# Determination of the biaxial strain in the (11-20) plane required for a target mean nearest-neighbour distance in ZnCoTe2 (P3m1)

For ZnCoTe2 (P3m1), the biaxial strain in the (11-20) plane required to bring the mean nearest-neighbour distance to 2.5356 Å, within 0.0020 Å, was established by a series of MACE-MPA-0 calculations with MACE. The search is limited to the values -1.5, -0.75, 0, +0.75 and +1.5 %, at which calculations can be performed.

A value of 2.5526 Å resulted from the initial run at 0 %. The value obtained so far was too high. Since stretching a crystal usually moves its atoms apart, the search moved to -1.5 %, which gave 2.5368 Å. This is within the tolerance, and the search was therefore ended.